Among 10 crystals of four elements, we seek one whose band gap equals 3.098 eV within 0.200 eV, evaluating the candidates one after another with PBE0@PBE in GPAW 26.7.0. Before these calculations, the structures had been relaxed with r2SCAN. For each candidate, the mean atomic mass is already available, as shown in the following table.

```
candidate           mean atomic mass (u)
BaSrZr2O6 (Cmmm)                      50
LaLuAl2O6 (P-3m1)                     46
Mg3Cd3Te5Se (P3m1)                    94
SrCaZr2O6 (Cmmm)                      41
GaInHgSe4 (I-4)                      100
HfMoN2O2 (C2/m)                       56
Rb2KInF6 (Fm-3m)                      44
AlGaIn2P4 (Pm)                        56
WMoPb2O8 (I-4)                        69
Si2GeSnO8 (C2)                        31
```

The choice of candidates was guided by earlier results for crystals of four elements, in which a higher mean atomic mass mostly came with a smaller band gap. The search starts with SrCaZr2O6, for which the band gap is 5.866 eV. The result is above the target, so WMoPb2O8, with a higher mean atomic mass of 69 u, is calculated next and gives 4.862 eV. Since the result lies above the target, we turn to a crystal with a higher mean atomic mass, namely Mg3Cd3Te5Se (94 u), which yields 2.120 eV. Taken together, the results so far and the rule that guided the search place the wanted crystal at a mean atomic mass between 69 u and 94 u, yet none of the candidates still untried falls in that interval. The closest result came from Mg3Cd3Te5Se, at 2.120 eV, and the search ends here after three runs.